Finding the pressure that sets the change in volume per atom of CuScO2 (R-3m)

We wish to know the pressure at which the change in volume per atom of CuScO2 (R-3m) comes to −2.0 %, give or take 0.1 %. Calculations with PBEsol, carried out in VASP 6.6.1, will settle the question. Runs are available at 1.5, 3, 4.5 and 6 GPa only, so the answer must be sought among these settings.

A first calculation at 4.5 GPa yields −3.0 %. The result falls short of the target, and one run gives no sense of direction, so the next trial is at 1.5 GPa. It returns −1.0 %. A straight line through the last two runs reaches the target at about 3.0 GPa. The nearest available setting is 3 GPa, which gives −2.0 %. The value is now close enough to −2.0 %, and no further runs are needed.